# Candidates for a given band gap among crystals that contain sodium

The question addressed is which of 13 crystals that contain sodium has a band gap of 1.52 eV, within 0.10 eV. The band gap is calculated one candidate at a time with LDA in FLEUR. Before the values were calculated, the structures were relaxed with PBE.

Known values of the mean atomic mass are available for every candidate, as listed here.

```
candidate      structure  mean atomic mass (u)
Na3CuI4             R-3m                  80.0
NaNbO3            P4/mbm                  32.8
NaAu2        cubic Laves                 139.0
NaSnBr2Cl         P4/mmm                  67.4
NaHg2             P6/mmm                 141.4
CsNaAu2           P4/mmm                 137.5
NaNbO3               R3m                  32.8
NaMgAs            P4/nmm                  40.7
NaSrGa6           P4/mmm                  66.1
NaHg                Cmcm                 111.8
Na2ZnO2           P2_1/c                  28.7
Na2Li4CdCl8       I4/mmm                  31.3
Na4AgCl5            Immm                  37.7
```

Earlier results for crystals that contain sodium show that those with a higher mean atomic mass mostly have a smaller band gap. This trend is used to guide the choice of candidates.

A first calculation was made for NaSnBr2Cl, giving 0.41 eV. Since the result was too low, Na2Li4CdCl8 was chosen next for its lower mean atomic mass of 31.3 u. A value of 3.86 eV was obtained. Drawing a straight line through the last two results gives a mean atomic mass of about 55.8 u for the target. Among those left, NaSrGa6 (66.1 u) is nearest, and it yielded 0.00 eV. From a straight line through the last two points, the target is expected at a mean atomic mass of about 52.4 u. The run was made for NaMgAs, whose mean atomic mass of 40.7 u is closest, giving 0.79 eV. The value is too low. The search moves to a lower mean atomic mass. For NaNbO3 (P4/mbm), with 32.8 u, the result is 1.59 eV. The target of 1.52 eV is met by this crystal, so the search is ended here.